# Screening films that contain sulfur for electron affinity

Among 9 films that contain sulfur, one with an electron affinity of 2.0 eV within 0.1 eV is sought. Candidates are calculated one after another using PBEsol in GPAW 26.7.0.

Values of band gap for the candidates, obtained in earlier calculations, are collected in the table below.

```
candidate          crystal structure    film  band gap (eV)
NaLiS2(010)                     C2/m   4.6 Å           1.80
Sb2AsS2(110)                    C2/m  11.0 Å           0.28
Na2SO4(010)                     Fddd   7.3 Å           4.31
ZnCu2GeSe2S2(010)             Pmn2_1  13.2 Å           0.60
SrSO3(010)                    P2_1/m  15.7 Å           3.91
BaMoS4(001)                   I4_1/a   4.1 Å           1.62
LuCuS2(11-20)                   P3m1   7.6 Å           1.68
Zn3HgS4(010)                      Cm   3.9 Å           2.55
Li3PS4(100)                    I-42m   8.3 Å           2.03
```

The choice of candidates rests on a trend seen in earlier results for films that contain sulfur, where a larger band gap mostly comes with a smaller electron affinity.

Calculated first, Zn3HgS4(010) has an electron affinity of 3.6 eV. This is too high, so a crystal with a larger band gap is taken next: Na2SO4(010), whose band gap is 4.31 eV. It gives 2.0 eV. This crystal thus meets the target of 2.0 eV within the tolerance and ends the search after two runs.